We search 8 crystals that contain carbon for a degree of spin polarisation near the Fermi level of 99 %, within 2 %. Candidates are calculated one by one with SCAN in VASP. PBE was used for the relaxation that preceded these calculations. As a guide, here is the known mean atomic mass of every candidate.

| candidate | structure | mean atomic mass (u) |
|---|---|---|
| Fe4C | Pm-3m | 47 |
| TiCrC2 | P4/mmm | 31 |
| NbVC2 | P-6m2 | 42 |
| HfCrCN | R3m | 64 |
| ZnCo3C | Pm-3m | 51 |
| LiMnC2O6 | R32 | 18 |
| Nb2VCN2 | P-3m1 | 46 |
| LiVC2O6 | R32 | 18 |

Earlier results on crystals that contain carbon show mean atomic mass and degree of spin polarisation near the Fermi level moving in opposite directions in most cases. So a higher mean atomic mass points to a lower degree of spin polarisation near the Fermi level.

The first calculation, for NbVC2, gives a degree of spin polarisation near the Fermi level of 13 %. This lies below the target. We move to a lower mean atomic mass and pick LiMnC2O6 (18 u). It gives 100 %. The target was 99 %, and this crystal meets it. We stop after two runs.